I ask at which strain along [110] under uniaxial stress the uniaxial stress of ZnTe (zinc blende) reaches −0.41 GPa, within 0.04 GPa, and answer it with CHGNet 0.3.0+D3(BJ) calculations in the chgnet package. The available settings are limited to -2.4, -1.2, +1.2 and +2.4 %. No other settings can be run.

The run at −1.2 % comes first and gives −0.15 GPa. The value so far is too high. Since more stretching needs more tensile stress, I move to −2.4 %, which gives −0.38 GPa. This meets the target of −0.41 GPa within the tolerance, so no further run is needed.